Among 11 crystals that contain indium, we want one whose volume per atom is 36.08 Å³, within 0.60 Å³. The volume per atom is calculated for each candidate in turn, with SCAN+rVV10 in VASP.

Each candidate's mean atomic mass is known beforehand and is listed here.

| candidate | mean atomic mass (u) |
|---|---|
| YInSeS (R3m) | 78.69 |
| AlGaIn4As6 (P3m1) | 83.79 |
| LiIn3Sb2Te2 (P-4m2) | 106.27 |
| AlIn3P4 (P3m1) | 61.92 |
| MgGaInO4 (R3m) | 38.98 |
| In2BiSb (P-4m2) | 140.09 |
| In2BiP (P-4m2) | 117.40 |
| Ga3InAs4 (P-43m) | 77.96 |
| In2BiAs (P-4m2) | 128.39 |
| In4SbAs2P (P-42m) | 95.23 |
| InB4Sb4P (I-4) | 67.61 |

Earlier work on crystals that contain indium gives a useful rule of thumb: higher mean atomic mass, mostly larger volume per atom. That is what steers the next pick.

1. First up is AlGaIn4As6, with a volume per atom of 26.20 Å³.
2. Too low. Next is In2BiAs, whose mean atomic mass is higher at 128.39 u, and it gives 32.52 Å³.
3. We fell short, so the next pick has a higher mean atomic mass. That is In2BiSb, with 140.09 u, giving 36.02 Å³.

This is the crystal we were looking for, so the search stops after three runs.